Target: a volume per atom of 10.828 Å³ ± 0.010 Å³ for TaNb4VC2N4 (Cm). The setting varied is strain along [100] under uniaxial stress, and each run is a PET-OMat-S calculation in UPET. The available settings are limited to -1, 0, +1 and +2 %.

The first run, at 0 %, gives 10.889 Å³. The current value is too high, and stretching a crystal usually gives it more volume. The search therefore continued with -1 %, which produced 10.828 Å³. The result falls within the tolerance, which completes the search.